Exercise: the pressure of GaN (rock salt) as a function of the volume per atom

The task in this exercise is to find the volume per atom that brings the pressure of GaN (rock salt) to 10.9 GPa, to within 0.5 GPa, using RPBE+D4 as implemented in the unnamed code. Calculations are available only at the following settings: 8.86, 9.05, 9.235 and 9.243 Å³.

At 9.235 Å³, the first result is 0.0 GPa.

Recall that a smaller volume means a higher pressure. The value so far being too low, the next run takes 9.05 Å³, and the result is 4.9 GPa.

Drawing a straight line through the last two points gives an estimate of about 8.823 Å³. We run the nearest setting, 8.86 Å³, and get 10.6 GPa.

With this result inside the tolerance, the search ends after three runs.

All of the runs discussed in the steps above are summarised in the table that follows, in the order they were made.

```
volume per atom (Å³),pressure (GPa)
9.235,0.0
9.05,4.9
8.86,10.6
```